Finding a crystal with a set effective hole mass among crystals that contain sulfur

Which of 12 crystals that contain sulfur had an effective hole mass of 0.599 mₑ, within 0.020 mₑ? We calculated one candidate after another with HSE06+D3(BJ) in VASP 6.6.1. Before these calculations, the crystal structures were relaxed with r2SCAN+D3(BJ). Earlier calculations had given the band gap for every candidate, as listed below.

```json
[
  {"candidate": "Hg4Se3S", "structure": "Pm", "band gap (eV)": 1.9},
  {"candidate": "Hg4SeS3", "structure": "Pm", "band gap (eV)": 2.2},
  {"candidate": "SiS2", "structure": "P4_2/nmc", "band gap (eV)": 2.6},
  {"candidate": "HgS", "structure": "Pnma", "band gap (eV)": 2.5},
  {"candidate": "HgH3CSO3", "structure": "C2/c", "band gap (eV)": 4.3},
  {"candidate": "W2TeS3", "structure": "C2/m", "band gap (eV)": 1.2},
  {"candidate": "GeS2", "structure": "P4_2/nmc", "band gap (eV)": 2.4},
  {"candidate": "Si3GeS8", "structure": "I-42m", "band gap (eV)": 2.4},
  {"candidate": "Sn4TeS7", "structure": "P3m1", "band gap (eV)": 1.5},
  {"candidate": "H16C11S2", "structure": "P-1", "band gap (eV)": 2.7},
  {"candidate": "SiGeS4", "structure": "I4_1/a", "band gap (eV)": 2.3},
  {"candidate": "Cu2Bi2SeSO2", "structure": "P4mm", "band gap (eV)": 1.3}
]
```

In earlier results for crystals that contain sulfur, the effective hole mass was mostly larger when the band gap was larger. The candidates were chosen with this in mind.

The effective hole mass of GeS2, the first candidate, was 1.104 mₑ.

The value exceeded the target, so we moved to a smaller band gap and took Cu2Bi2SeSO2 (1.3 eV), which gave 0.598 mₑ.

That matched the target of 0.599 mₑ, so the search stopped after two runs.